**GaInSbP (Pmm2): setting the volume per atom by changing the biaxial strain in the (100) plane**

For GaInSbP (Pmm2), the biaxial strain in the (100) plane is changed until the volume per atom is 26.4 Å³, within 0.1 Å³. All runs are done with r2SCAN in VASP 6.6.1. Only the values -2.4, -1.2, 0, +1.2 and +2.4 % can be sampled in the calculations.

The search begins at -1.2 %, which gives 26.7 Å³.

The last value was too high. It is known that stretching a crystal usually gives it more volume. This points to -2.4 % as the next setting. The run gave 26.3 Å³.

This is within the tolerance of the target. The search ends here.